The aim here is to find the share of Mg replaced by Zn at which the density of Mg2GeO4 (spinel) reaches 4.36 g/cm³, within 0.09 g/cm³. Calculations with PBEsol in Quantum ESPRESSO provide the answer. Because runs can only be performed at 0, 25, 50, 75 and 100 %, the question comes down to choosing among these settings.

To begin with, a run at 100 % gives 6.13 g/cm³. The search began at the edge of the range, where the result turned out too high. That narrowed the options to settings on one side only, and the following run, with 75 %, gives 5.69 g/cm³. That moved in the right direction without quite getting there, and a run further on at 50 % gives 5.25 g/cm³. Heading the right way but not yet far enough, the search pushes on to 25 %, where the result is 4.81 g/cm³. The last step went the right way but not far enough, so the next run goes further, to 0 %. It gives 4.35 g/cm³. This result is close enough to the target of 4.36 g/cm³, and the search stops. Between the runs, the value would hit exactly 4.36 g/cm³ at about 0.5 %.